The question addressed is which biaxial strain in the (0001) plane gives AlBPN (P-6m2) a band gap of 0.59 eV to within 0.01 eV. The answer comes from a series of LDA calculations in Elk 10.4.9. The geometries entering the workflow had already been relaxed using PBE+D3(BJ), not the method of the property calculations. Calculations are limited to a fixed set of settings, namely -0.75, 0, +0.75 and +1.5 %.

Starting at 0 %, the workflow obtains 0.56 eV.

This is too low, and a single run does not show which way the setting should move, so a second run follows at -0.75 %. It gives 0.59 eV. This meets the target within the allowed tolerance, and the search ends with two runs in total.